The density of crystals that contain iridium: looking for a match

The task is to find, among 15 crystals that contain iridium, a crystal with a density of 9.08 g/cm³ give or take 0.30 g/cm³. We work through the candidates one by one, using PBEsol in VASP 6.6.1. For every candidate, the mean atomic mass is known in advance and listed below.

| candidate | mean atomic mass (u) |
|---|---|
| CaIrSi3 (I4mm) | 63.31 |
| IrRu (C2/m) | 146.64 |
| Co3IrMo4 (Pmm2) | 94.10 |
| CoIrRu (P3m1) | 117.41 |
| NiIr3Si4 (R3) | 93.46 |
| AgIrGe2 (Pmn2_1) | 111.34 |
| LiIn2Ir (Heusler) | 107.20 |
| ScIr (CsCl type) | 118.59 |
| Al2CoIr (I4/mmm) | 76.28 |
| Al4NiIr2Ru (Cmmm) | 81.52 |
| Al3Co2Ir (P-3m1) | 65.17 |
| Al4NiIr2Ru (Pmmm) | 81.52 |
| Ga4Co3Ir (Im-3m) | 80.99 |
| Co3Ir (R-3m) | 92.25 |
| CoIrSiGe (P2_1) | 87.97 |

We can use what earlier results tell us about crystals that contain iridium. In these, the ones with a higher mean atomic mass mostly also have a higher density, and this steers the search. First up is Ga4Co3Ir. Its density is 11.04 g/cm³. Too high. The next candidate should have a lower mean atomic mass, so we pick Al3Co2Ir, with 65.17 u, and get 8.96 g/cm³. This crystal matches the target of 9.08 g/cm³, so the search ends after two runs.